This protocol describes a search for the pressure at which the minimum optical phonon frequency of BeS (wurtzite) equals 159 cm⁻¹ within 1 cm⁻¹. All runs use PBE in VASP 6.6.1. Keep in mind that calculations are possible at 0, 5, 10 and 20 GPa and at no other settings.

We start at 20 GPa and obtain 149 cm⁻¹. The first run used a setting at one end of the available range, and its result came out too low. Only settings on one side are left to try, so the next run uses 5 GPa. It gives 159 cm⁻¹. That is close enough to the target, and no further run is needed.